Out of 13 films with (11-20) faces, which one has an ionisation energy of 6.585 eV (within 0.100 eV)? To find out, we calculated the ionisation energy for the candidates one after the other, using PBEsol in CP2K 2026.2. For the crystal structures we relied on a previous relaxation done with r2SCAN. For each candidate, the band gap is known from previous calculations:

```
candidate           crystal structure   film  band gap (eV)
LiNbO3(11-20)                     R3c  5.1 Å          3.596
Al2In3As3P2(11-20)                R3m  4.1 Å          1.825
LiBC(11-20)                  P6_3/mmc  4.1 Å          0.283
BaMgC2O6(11-20)                  R-3m  5.0 Å          3.906
SnPb2Se3(11-20)                 P-3m1  4.3 Å          1.233
Zn3SeS2(11-20)                   P3m1  5.8 Å          2.232
Al2PN(11-20)                      R3m  8.7 Å          0.678
AlGaAsN(11-20)                    R3m  7.1 Å          0.426
Li5NCl2(11-20)                   R-3m  7.2 Å          1.700
CaZn2P2(11-20)                  P-3m1  8.0 Å          1.284
Al5As3P2(11-20)                   R3m  4.0 Å          2.093
BaSrO2(11-20)                   P-6m2  7.3 Å          1.175
Ga2In3As3P2(11-20)                R3m  4.1 Å          1.652
```

To pick candidates, we used a trend from earlier results for films with (11-20) faces. There, a larger band gap mostly comes with a higher ionisation energy.

1. We started with SnPb2Se3(11-20), which gives 4.660 eV.
2. Since this is too low, the next candidate should have a larger band gap. We chose LiNbO3(11-20) (3.596 eV) and got 6.394 eV.
3. A linear estimate based on the last two results gives a band gap of about 3.856 eV. Of the remaining crystals, BaMgC2O6(11-20) is closest at 3.906 eV, and its result is 6.536 eV.

That is close enough, so this is the one.